Sought: which of 12 germanium-doped crystals has a substitution energy of 0.745 eV, within 0.100 eV. The substitution energy is calculated with PBE in VASP 6.6.1, one candidate at a time. The candidates and their distance to the site's neighbours, taken from earlier calculations:

| candidate | crystal structure | defect | mean distance to neighbours (Å) |
|---|---|---|---|
| Al2PN | P3m1 | Ge-doped, cell of 36 atoms | 2.45 |
| Ga6AsN5 | P31m | Ge-doped, cell of 36 atoms | 1.96 |
| AuSb2 | Pa-3 | Ge-doped, cell of 24 atoms | 2.72 |
| AlInCu2O4 | C2/m | Ge-doped, cell of 32 atoms | 2.00 |
| Ti6Al16Ir7 | Fm-3m | Ge-doped, cell of 29 atoms | 2.66 |
| CaAlSi | P-6m2 | Ge-doped, cell of 24 atoms | 2.46 |
| Al3GaIn2N6 | P3m1 | Ge-doped, cell of 36 atoms | 1.95 |
| ScGaN2 | R-3m | Ge-doped, cell of 28 atoms | 2.11 |
| Al5CoAg2 | P-3m1 | Ge-doped, cell of 32 atoms | 2.90 |
| Li2Mg3As2S | P4/mmm | Ge-doped, cell of 32 atoms | 2.79 |
| ZrHfCu2Si4 | P4mm | Ge-doped, cell of 32 atoms | 2.49 |
| Al6CoAg3 | P3m1 | Ge-doped, cell of 30 atoms | 2.36 |

Earlier results for germanium-doped crystals show that those with a larger distance to the site's neighbours mostly have a lower substitution energy. This was used to guide the choice. The search starts with Ge-doped CaAlSi, for which a substitution energy of -0.172 eV is obtained. Since the last value falls short of the target, a candidate with a smaller distance to the site's neighbours is chosen. Ge-doped Al6CoAg3 (2.36 Å) gives 0.806 eV. With this, a crystal matching the target of 0.745 eV is identified. The search ends here.